### TiGeO4 (Pmn2_1): thickness of a film with (100) faces needed for a given electron affinity

At which thickness of a film with (100) faces does the electron affinity of TiGeO4 (Pmn2_1) reach 5.66 eV, within 0.07 eV? PBEsol calculations in Quantum ESPRESSO answer this. The entries for this crystal cover 4.4, 5.8, 7.3 and 8.7 Å and no other settings.

A first calculation at 7.3 Å yields 4.45 eV. Below target, direction unknown: a run at 8.7 Å gives 4.30 eV.

The change moved away from the target. A run on the other side, at 5.8 Å, gives 5.01 eV. Since the last step fell short in the right direction, the search moves on to 4.4 Å. The result is 5.67 eV. The result lies within the tolerance, and the search stops here.